TiSiO4 (P2): determination of the share of Ti replaced by Hf that yields a target lattice parameter b

For TiSiO4 (P2), the share of Ti replaced by Hf is varied until the lattice parameter b comes within 0.060 Å of 5.601 Å, with each setting calculated in VASP 6.6.1 at the PBEsol level. The available settings are limited to 0, 33.3, 66.7 and 100 %, and no runs are possible at other values.

A first calculation at 66.7 % yields 5.716 Å.

With the value too high and the direction unknown, the next run is placed at 100 %, where 5.762 Å is found.

Moving in the opposite direction, a run at 33.3 % is made, giving 5.423 Å.

No setting meets the tolerance. The target of 5.601 Å lies between the results for the neighbouring settings 33.3 % and 66.7 %, but neither result is close enough. The closest is 66.7 %, with 5.716 Å. A straight line between the two results reaches the target at about 54 %.

All runs described above are listed in the table below in the order in which they were carried out.

| share replaced (%) | b (Å) |
|---|---|
| 66.7 | 5.716 |
| 100 | 5.762 |
| 33.3 | 5.423 |